At which biaxial strain in the (0001) plane does the volume per atom of Mg (hcp) reach 22.775 Å³, within 0.100 Å³? We answer this with PBEsol calculations in SIESTA 5.4.2. The choice of setting is limited to -3, -1.5, 0, +1.5 and +3 %.

The first run, at +1.5 %, gives 22.970 Å³.

The value so far is too high. Since stretching a crystal usually gives it more volume, the next setting is -1.5 %. It gives 22.097 Å³.

The target is bracketed by -1.5 % and +1.5 %. A run at 0 %, in between, gives 22.438 Å³.

Between 0 % and +1.5 % there is no further setting to try. Their results enclose 22.775 Å³, yet neither is within the tolerance. The closer one is +1.5 %, at 22.970 Å³. A linear estimate places the target near +1.0 %.